Runs with r2SCAN in VASP are used to pin down the pressure at which the density of KBiO2 (R-3m) equals 6.778 g/cm³, to within 0.040 g/cm³. We can run at 0, 2.5, 5 and 7.5 GPa and at no other settings.

We begin at 0 GPa, which gives 6.660 g/cm³.

Current result too low. Physically, pressure raises the density. That points towards 5 GPa, which returns 7.054 g/cm³.

A straight line through the last two runs reaches the target at about 1.5 GPa. The nearest setting available is 2.5 GPa, which gives 6.867 g/cm³.

Closing this one unmatched. 2.5 GPa is the closest result (6.867 g/cm³), but like its neighbour it sits outside the tolerance. Since 6.778 g/cm³ lies between the results for 0 GPa and 2.5 GPa, a straight-line estimate puts it at about 1.4 GPa.